This workflow looks for the share of Al replaced by Sc that brings the effective hole mass of AlN (wurtzite) to 0.39 mₑ, with a tolerance of 0.02 mₑ. The calculations use PBEsol in Quantum ESPRESSO. No run can be made at settings other than 0, 50, 75 and 100 %.

The first run, at 50 %, gives 0.47 mₑ.

This is above the target, and a single run does not show which way to move, so a second run is made at 75 %. It gives 0.38 mₑ. With this result inside the tolerance, the workflow stops, having used two runs in total.